The task: among 9 crystals of space group P2_12_12_1, find one with a band gap of 5.6 eV, give or take 0.1 eV. Each candidate is calculated separately with PBEsol, using VASP.

Earlier calculations give the mean nearest-neighbour distance for each candidate, as listed here.

```
candidate,mean nearest-neighbour distance (Å)
Ba3B2As4,2.3087
SeO2,1.7012
La2WO6,2.0269
Rb2PbO2,2.4029
NbSe2F,2.1341
Na2PbO2,2.2222
LuAgSe2,2.6824
SiO2,1.6199
LaAgSe2,2.7293
```

Earlier results for crystals of space group P2_12_12_1 show that those with a larger mean nearest-neighbour distance mostly have a smaller band gap. We use this to guide the choice. As a first try we take SeO2. The calculated band gap is 3.2 eV. Since the result is too low, SiO2 comes next. Its mean nearest-neighbour distance of 1.6199 Å is smaller. The calculation gives 5.6 eV. This crystal fits the target, and the search is done.